Which of 9 magnesium-doped crystals has a maximum gap near the Fermi level of 2.925 eV, within 0.100 eV? I calculate the maximum gap near the Fermi level one candidate at a time with PBEsol in GPAW 26.7.0. For each candidate, the distance to the site's neighbours is already known from earlier calculations:

| candidate | crystal structure | defect | mean distance to neighbours (Å) |
|---|---|---|---|
| Al5Ga2As7 | C2 | Mg-doped, cell of 28 atoms | 2.568 |
| GeBiSbSe4 | – | Mg-doped, sheet, cell of 28 atoms | 2.775 |
| LiH | I4/mmm | Mg-doped, −1% biaxial strain in the (001) plane, cell of 54 atoms | 1.966 |
| LiC | Immm | Mg-doped, cell of 32 atoms | 2.338 |
| Al4C3 | R-3m | Mg-doped, cell of 28 atoms | 2.232 |
| AlGaIn2Sb4 | I-42m | Mg-doped, cell of 32 atoms | 2.758 |
| GaAlAs2 | R3m | Mg-doped, cell of 28 atoms | 2.558 |
| Cu2O | Pn-3m | Mg-doped, cell of 24 atoms | 1.914 |
| NaH | rock salt | Mg-doped, cell of 32 atoms | 2.090 |

Within magnesium-doped crystals, earlier results link a larger distance to the site's neighbours to a smaller maximum gap near the Fermi level in most cases. I let this steer the search.

The first candidate is Mg-doped Al5Ga2As7, and its maximum gap near the Fermi level comes out as 1.349 eV.

Below the target, so the next candidate should have a smaller distance to the site's neighbours. Mg-doped NaH, at 2.090 Å, gives 2.933 eV.

This is the crystal I was looking for, so the search ends here.